### Screening point defects in crystals that contain cobalt for a target substitution energy

Among 15 point defects in crystals that contain cobalt, a crystal with a substitution energy of 0.98 eV, within 0.10 eV, is sought. The candidates are calculated individually with r2SCAN in the unnamed code. The change in volume per atom of each candidate is known from earlier calculations and is listed below.

```json
[
  {"candidate": "CoSi", "crystal structure": "P2_13", "defect": "Fe-doped, cell of 32 atoms", "change in volume (%)": 0.87},
  {"candidate": "TaAlCo2", "crystal structure": "Heusler", "defect": "Hg-doped, cell of 32 atoms", "change in volume (%)": 1.06},
  {"candidate": "CoNiPt2Si4", "crystal structure": "Pm", "defect": "Cu-doped, cell of 32 atoms", "change in volume (%)": 0.65},
  {"candidate": "Al3Co", "crystal structure": "P4/mmm", "defect": "Zn-doped, cell of 32 atoms", "change in volume (%)": 1.13},
  {"candidate": "Al4CoNi3", "crystal structure": "P4/mmm", "defect": "Fe-doped, cell of 64 atoms", "change in volume (%)": 0.04},
  {"candidate": "CoNi4Si10", "crystal structure": "Immm", "defect": "Zn-doped, cell of 30 atoms", "change in volume (%)": 3.09},
  {"candidate": "CoSn2", "crystal structure": "I4/mcm", "defect": "Al-doped, cell of 24 atoms", "change in volume (%)": -1.55},
  {"candidate": "ThCoSn", "crystal structure": "P-62m", "defect": "In-doped, cell of 27 atoms", "change in volume (%)": -0.03},
  {"candidate": "Li2MnCoP2", "crystal structure": "P-4m2", "defect": "Zn-doped, cell of 48 atoms", "change in volume (%)": 0.60},
  {"candidate": "Co3NiSi4", "crystal structure": "R3", "defect": "Au-doped, cell of 32 atoms", "change in volume (%)": 2.79},
  {"candidate": "Al2GaCo3", "crystal structure": "P4/mmm", "defect": "Cu-doped, cell of 24 atoms", "change in volume (%)": -0.58},
  {"candidate": "CoSi2", "crystal structure": "fluorite", "defect": "Ni-doped, cell of 48 atoms", "change in volume (%)": -0.01},
  {"candidate": "Al6Co3NiRu2", "crystal structure": "Pmmm", "defect": "Ge-doped, cell of 24 atoms", "change in volume (%)": 0.11},
  {"candidate": "HfCo4Ge6", "crystal structure": "I-42m", "defect": "Zn-doped, cell of 33 atoms", "change in volume (%)": -0.52},
  {"candidate": "TiCoNiSi6", "crystal structure": "P3m1", "defect": "Ru-doped, cell of 36 atoms", "change in volume (%)": 1.64}
]
```

In earlier results for point defects in crystals that contain cobalt, the change in volume per atom and the substitution energy mostly rise together, so that a larger change in volume per atom tends to accompany a higher substitution energy. This informs the choice of candidate.

1. The search starts with Zn-doped CoNi4Si10, and the result is 3.54 eV.
2. The value lies above the target. Moving to a smaller change in volume per atom, the next choice is Ge-doped Al6Co3NiRu2 (change in volume per atom: 0.11 %), with the result 0.95 eV.

This is the crystal that was sought, and the search ends here.